Problem: for Ca3SbN (Pm-3m), which strain along [110] under uniaxial stress brings the volume per atom to 23.45 Å³ within 0.03 Å³? Each trial is a PBE calculation in CP2K 2026.2. Only the settings -2, -1, 0, +1 and +2 % can be used for runs.

Start at -2 %: the result is 22.97 Å³. The value is too low. We know that stretching a crystal usually gives it more volume, so 0 % is the setting to try, and it yields 23.28 Å³.

A straight line through the last two runs reaches the target at about +1.1 %. The nearest available setting is +1 %, which gives 23.45 Å³. This lies within the tolerance, so the search ends after three runs.